Question: which of these 14 crystals that contain aluminium reaches a bulk modulus of 73.00 GPa, within 6.00 GPa? We answer it with PBEsol in VASP 6.6.1, one candidate per run. The table below shows the formation energy for each candidate. These values come from earlier calculations.

| candidate | formation energy (eV/atom) |
|---|---|
| Al5BSb6 (P3m1) | 0.082 |
| Al4PN3 (P3m1) | -1.045 |
| AlInO3 (R32) | -2.320 |
| Al4GaInP6 (C222) | -0.477 |
| LiAlGe (half-Heusler) | -0.303 |
| Al2In3P5 (I-4m2) | -0.336 |
| AlGaB2N4 (R3m) | -0.848 |
| NbAlCoRu (P4mm) | -0.430 |
| ScAlO3 (Cm) | -3.236 |
| AlGa3Sb3As (R3m) | -0.148 |
| InAlN2 (R-3m) | -0.496 |
| Sc2Al5Rh (I4/mmm) | -0.575 |
| ScAlP2 (P-4m2) | -0.671 |
| Lu2NbAlO7 (Cm) | -3.242 |

Among crystals that contain aluminium, the bulk modulus is mostly lower where the formation energy is higher. This is known from earlier results. We choose candidates with it in mind.

First we calculate Al4GaInP6. Its bulk modulus is 82.92 GPa.

This is too high. So we pick a crystal with a higher formation energy: LiAlGe, with -0.303 eV/atom. It gives 60.05 GPa.

The value is below the target. So the next crystal should have a lower formation energy. NbAlCoRu has -0.430 eV/atom, and it gives 216.95 GPa.

The value is above the target. So the next crystal should have a higher formation energy. Al2In3P5 has -0.336 eV/atom, and it gives 75.11 GPa.

This value is close enough to 73.00 GPa. We have found our crystal.